**Worked example: choosing among crystals that contain vanadium by formation energy**

We want to find, among 16 crystals that contain vanadium, a crystal with a formation energy of −0.5907 eV/atom, allowing 0.1000 eV/atom either way. The formation energy is calculated one candidate after another with PBEsol in Quantum ESPRESSO 7.5.

Earlier calculations give the mean nearest-neighbour distance of each candidate, as listed in the table below.

| candidate | structure | mean nearest-neighbour distance (Å) |
|---|---|---|
| TaNb2VSe10 | Pm | 2.395 |
| V3Al3N8 | R3 | 1.776 |
| NbVGa2Pb4O12 | I4/mmm | 2.066 |
| HfVO4 | P-42_1m | 1.934 |
| ZrHfV2O8 | C222 | 1.944 |
| Sr2VCrO6 | P4/mmm | 2.046 |
| NbVO4 | Pmma | 1.858 |
| ZrV2Co2 | I4/mmm | 2.400 |
| Ta2V | I4/mmm | 2.712 |
| HfTi2V2N5 | Immm | 2.073 |
| Sr2VCoO6 | P4/mmm | 2.025 |
| Sr2VAlO6 | P4/mmm | 2.018 |
| HfTi2VSi4Ge4 | C222 | 2.551 |
| TaVC | P3m1 | 2.077 |
| VSi3C4 | P3m1 | 1.890 |
| VPb3O5 | I4/mcm | 2.071 |

Among crystals that contain vanadium, earlier results show that a larger mean nearest-neighbour distance mostly goes with a higher formation energy. This trend helps us decide which candidate to try next.

1. The first candidate is Sr2VCoO6, and its formation energy comes out as −2.4121 eV/atom.
2. That falls short, so we pick a candidate with a larger mean nearest-neighbour distance, namely ZrV2Co2 (2.400 Å), which yields 0.0634 eV/atom.
3. If the last two results are joined by a straight line, the target falls at a mean nearest-neighbour distance of about 2.301 Å. The remaining candidate closest to this is TaNb2VSe10, with 2.395 Å, and we find −0.3375 eV/atom.
4. The value lies above the target, so the next candidate should have a smaller mean nearest-neighbour distance. We take HfTi2V2N5, with 2.073 Å, and obtain −1.6280 eV/atom.
5. The value lies below the target, so the next candidate should have a larger mean nearest-neighbour distance. We take TaVC, with 2.077 Å, and obtain −0.5492 eV/atom.

The result meets the condition, so this is the crystal sought, found after five runs.